The question is at which biaxial strain in the (001) plane the band gap of MgAl2Se2S2 (I4_1md) reaches 1.416 eV, within 0.020 eV. Calculations with LDA in VASP answer it. Before these calculations, all structures were relaxed with PBEsol. Only the settings 0, +1.2, +2.4 and +3.6 % are available for runs.

The first run is made at 0 %. It gives 1.668 eV. Step one took the extreme setting. The value came out too high. This leaves settings on a single side. +1.2 % is chosen next. The result is 1.553 eV. By a straight line through the last two points, the target lies near +2.6 %. +2.4 % is the nearest setting available. It yields 1.428 eV. The condition is fulfilled. No further runs are needed.